Al4GeC2 (R3m): the mean nearest-neighbour distance as a function of the pressure

This search looks for the pressure at which the mean nearest-neighbour distance of Al4GeC2 (R3m) equals 2.1281 Å, with a tolerance of 0.0020 Å. The calculations are done with PBE in VASP. Results can be obtained at 0, 1.5, 3 and 6 GPa, but not at intermediate settings.

Run one is made at 0 GPa and gives 2.1385 Å. It is established that pressure usually brings the atoms closer together. With the value so far too high, the search continues at 1.5 GPa. The result is 2.1278 Å. With the target at 2.1281 Å, the result falls within the tolerance. The search therefore stops. By interpolation between the runs, the value of exactly 2.1281 Å falls at about 1.46 GPa.